Which of 16 crystals of space group P3m1 has an effective electron mass of 1.09 mₑ, within 0.05 mₑ? The effective electron mass is calculated for one candidate at a time, with PBE in VASP. Earlier calculations give the band gap for every candidate. These values are listed here.

| candidate | band gap (eV) |
|---|---|
| Zn2Cd4Se3S3 | 0.595 |
| Mg2Zn2Cd2Se5S | 1.011 |
| KLiSO | 0.704 |
| Mg3ZnHg2Se6 | 0.448 |
| CuAgCl2 | 0.328 |
| AlB3N4 | 3.628 |
| La5YO9 | 3.800 |
| Zn2CdSe3 | 0.685 |
| BaZr2TiPb2O9 | 2.591 |
| LaYSc2O6 | 3.520 |
| Al7BN8 | 3.915 |
| Cs3SbAsBr9 | 2.035 |
| La3Sc2InN6 | 0.586 |
| Al5GaN6 | 3.309 |
| Ba2SrTi3O9 | 2.416 |
| MgZrSeC | 0.982 |

Guide for this search: among crystals of space group P3m1, those with a larger band gap mostly have a larger effective electron mass. This comes from earlier results.

Starting candidate: KLiSO, with 0.84 mₑ.

Too low. So the next pick has a larger band gap. MgZrSeC, with 0.982 eV, gives 0.98 mₑ.

Linear estimate: band gap about 1.200 eV. Closest left: Mg2Zn2Cd2Se5S, at 1.011 eV. Value: 0.13 mₑ.

The result for Mg2Zn2Cd2Se5S moved away from the target, against the rule of thumb. The band gap is not all that counts. The search goes on. Since the value is too low, the search turns to a larger band gap, choosing LaYSc2O6 (3.520 eV). It gives 1.08 mₑ.

This crystal fits. The search is complete after four runs.